The aim is to find the thickness of a hydrogen-capped film with (110) faces at which SiGe (zinc blende) has a band gap of 0.905 eV, within 0.030 eV. Each run is a PBEsol calculation in VASP. The available settings are 5.9, 7.9, 9.8 and 11.8 Å, and runs at any other setting are not possible.

The search begins at 7.9 Å, which gives 1.152 eV.

Too high. To find the direction, a second run follows at 11.8 Å, giving 0.892 eV.

This matches the target within tolerance. Two runs in total.